Finding the biaxial strain in the (010) plane that gives Si15Ge (Amm2) a set volume per atom

We sought the biaxial strain in the (010) plane at which the volume per atom of Si15Ge (Amm2) reached 20.59 Å³ to within 0.02 Å³, using Tersoff calculations in LAMMPS 22 Jul 2025. Only the settings 0, +0.5, +1 and +1.5 % were accessible to the calculations.

We started at 0 %, which gave 20.18 Å³. The value was too low. Since stretching a crystal usually gives it more volume, the next run used +1 %, which gave 20.45 Å³. A linear estimate from the last two runs put the target near +1.52 %, so we ran at +1.5 %, the closest setting available. It gave 20.59 Å³. This was within the tolerance, and the search ended after three runs.